Among 10 chromium-doped crystals that contain cobalt, we look for a change in volume per atom of 0.299 %. A deviation of up to 0.060 % is accepted. Candidates are calculated one by one with PBEsol, using the unnamed code. Here is the distance to the site's neighbours for each candidate, taken from earlier calculations.

```
candidate     crystal structure                      defect  mean distance to neighbours (Å)
Mn2Fe2CoNi11               Pmmm  Cr-doped, cell of 32 atoms                             2.45
CoO                        R-3m  Cr-doped, cell of 28 atoms                             1.98
Fe2CoNi5                   Pmmm  Cr-doped, cell of 32 atoms                             2.47
TaNbCo8Mo2                 P3m1  Cr-doped, cell of 36 atoms                             2.73
FeCo2NiB2                    Cm  Cr-doped, cell of 36 atoms                             2.45
Fe2Co3Ge                  P-3m1  Cr-doped, cell of 36 atoms                             2.49
FeCo                  CsCl type  Cr-doped, cell of 32 atoms                             2.44
MnFeCoNi5                P4/mmm  Cr-doped, cell of 32 atoms                             2.46
FeCo2Si                 Heusler  Cr-doped, cell of 32 atoms                             2.44
CoCu2SnS4                 I-42m  Cr-doped, cell of 32 atoms                             2.28
```

In chromium-doped crystals that contain cobalt, distance to the site's neighbours and change in volume per atom mostly move in opposite directions: a larger distance to the site's neighbours goes with a smaller change in volume per atom. Earlier results show this, and we use it here.

We calculate Cr-doped FeCo2NiB2 first. It gives 0.063 %. Too low. We move to a smaller distance to the site's neighbours and pick Cr-doped FeCo, whose distance to the site's neighbours is 2.44 Å. This gives 0.263 %. This crystal meets the target of 0.299 %. The search ends after two runs.